This search looks for the biaxial strain in the (001) plane that gives ScNi2 (cubic Laves) a volume per atom of 13.706 Å³, within 0.010 Å³. All runs use PBE in the unnamed plane-wave code. Calculations can be done for -1, -0.5, 0, +0.5 and +1 % and for no other settings.

The first run is at −1 %. It gives 13.640 Å³.

The value so far is too low. It is known that stretching a crystal usually gives it more volume. So the next setting is −0.5 %. It gives 13.703 Å³.

The target was 13.706 Å³. This result is within the tolerance. No further runs are needed.